Strain along [0001] under uniaxial stress and the minimum direct gap of Al3NO3 (R-3m)

This search looked for the strain along [0001] under uniaxial stress that brought the minimum direct gap of Al3NO3 (R-3m) to 6.242 eV, within 0.006 eV, using TASK calculations in GPAW. All crystal structures came from an earlier relaxation with PBEsol. The calculations could be set up only at the following settings: -1, 0, +1 and +2 %.

At 0 %, the first result was 6.340 eV. Since the result was too high and a single run did not show the direction, -1 % was tried next. The value there was 6.367 eV.

The step had been in the wrong direction. A run at +2 %, on the opposite side, gave 6.238 eV. This met the target within the tolerance. In all, three runs were made.